## Screening crystals of space group P3m1 that contain nitrogen for a target elastic constant C44

Calculations with PBEsol in the unnamed plane-wave code were run on one candidate at a time to find which of 11 crystals of space group P3m1 that contain nitrogen had an elastic constant C44 of 108.7 GPa, within 4.0 GPa. Earlier calculations had already given formation energy for every candidate. These values are listed below.

```
candidate      formation energy (eV/atom)
ZrWN                                -0.76
AlWCN                               -0.25
Ta3VN2                              -0.94
Ti3VAl2N2                           -1.19
Sc3GaIn2N6                          -0.95
Al2PN                               -0.69
Y3ScAl4In4N12                       -0.87
Nb2WCN2                             -0.90
Al2Ga3BN6                           -0.86
Ga3InAs2N2                           0.00
Y3ScGa4In4N12                       -0.56
```

The choice was guided by earlier results for crystals of space group P3m1 that contain nitrogen: in most of them, a higher formation energy came with a lower elastic constant C44.

Y3ScGa4In4N12 was calculated first and gave 77.3 GPa. Being too low, the value called for a crystal with a lower formation energy. ZrWN, at -0.76 eV/atom, was chosen and gave 109.4 GPa. The candidate ZrWN gave 109.4 GPa, which met the target, and the search stopped after two runs.